The target is a lattice parameter c of 6.1492 Å for HfSe2 (Pca2_1), within 0.0200 Å, and the variable to adjust is the share of Hf replaced by Ti. Each run was a calculation with PBEsol in VASP 6.6.1. For this part of the report, the only settings that could be modelled were 0, 25, 50, 75 and 100 %.

Starting at 50 % gives a value of 6.2488 Å. The value is above the target, but with only one result the direction is unclear, so I tried 75 % next, which gives 6.1621 Å. As this falls within the tolerance, no further runs were needed.